The task was to find which of 11 crystals that contain scandium has a mean nearest-neighbour distance of 2.879 Å, within 0.030 Å. The mean nearest-neighbour distance was calculated for one candidate at a time with PW91 in VASP 6.6.1. Known values of the mean atomic mass for the candidates are tabulated below.

```
candidate          structure  mean atomic mass (u)
ScAlO3      cubic perovskite                  24.0
YScAl2N4                  C2                  30.5
ScNbFe2Mo2              Imm2                  73.6
ScInSe3             P6_3/mmc                  79.3
NaScO2                  R-3m                  25.0
LaYSc2O6              P4/mmm                  41.4
ScN                rock salt                  29.5
ScTaO4                 P-4m2                  48.3
ScPt               CsCl type                 120.0
ScAlO3                P4/mbm                  24.0
ScInO3              P6_3/mmc                  41.6
```

The candidates were ordered using a trend found in earlier results for crystals that contain scandium: those with a higher mean atomic mass mostly had a larger mean nearest-neighbour distance.

The initial candidate, ScInO3, yielded a mean nearest-neighbour distance of 2.104 Å.

The value was below the target. ScPt followed, with a higher mean atomic mass of 120.0 u, and yielded 2.862 Å.

The requirement was met, and no further crystals were examined.